## A target Young's modulus among crystals of space group Cm

Among 11 crystals of space group Cm, we look for one with a Young's modulus of 42 GPa ± 10 GPa. Candidates are calculated one by one with MACE-MPA-0 in MACE 0.3.16.

The mean nearest-neighbour distance of each candidate is known from earlier calculations and listed below.

| candidate | mean nearest-neighbour distance (Å) |
|---|---|
| Al3Ga3As2P4 | 2.4004 |
| Li2TaNbO6 | 1.9254 |
| Mg5MnTe4Se2 | 2.6601 |
| Ta5VN3 | 2.1142 |
| TaSi5SnC5 | 1.9298 |
| La3ScO6 | 2.2254 |
| Al4Ni3 | 2.4457 |
| ZrHfN2O | 2.1359 |
| Zr3NbWMoN6 | 2.2246 |
| In3Au2PdSn6 | 2.8654 |
| Si3Ge9Sn4 | 2.4836 |

The choice uses a trend from earlier results for crystals of space group Cm: where the mean nearest-neighbour distance is larger, the Young's modulus is mostly lower.

For Ta5VN3, the first candidate, the Young's modulus is 292 GPa. The result is above the target. A larger mean nearest-neighbour distance is needed, so In3Au2PdSn6 (2.8654 Å) comes next and gives 22 GPa. Since the value is too low, the next candidate has a smaller mean nearest-neighbour distance: Mg5MnTe4Se2, with 2.6601 Å. Result: 36 GPa. This is the crystal sought, and the search stops here after three runs.